I wanted to find the biaxial strain in the (100) plane at which Pb2SeS (P4/mmm) had a mean nearest-neighbour distance of 2.9331 Å, to within 0.0020 Å, and ran LDA calculations in CP2K to find it. Only the settings -0.75, 0, +0.75 and +1.5 % were available for runs, so I could not check anything in between.

My first run was at 0 %. It gave 2.9541 Å. Since stretching a crystal usually moves its atoms apart and the current value was too high, the next run went to −0.75 %. That run gave 2.9322 Å. With that run inside the tolerance, the search was complete after two runs. For exactly 2.9331 Å, interpolating between the runs gave a setting of about −0.719 %.